Finding the biaxial strain in its plane at which Mo2Te3S (single layer) attains a chosen film height

Using LDA in the unnamed code, I searched for the biaxial strain in its plane at which the calculated film height of Mo2Te3S (single layer) equals 3.66 Å to within 0.01 Å. Calculations can be carried out only at the following settings: 0, +1.2, +2.4 and +4.8 %.

I began at +1.2 % and obtained 3.69 Å. With the result above the target and no direction yet known, I tried 0 % next, which gave 3.72 Å. A linear estimate from the last two runs places the target near +2.4 %. I therefore ran at +2.4 %, the closest setting available, and obtained 3.66 Å. This is close enough to 3.66 Å to fall within the tolerance, so no further runs were needed.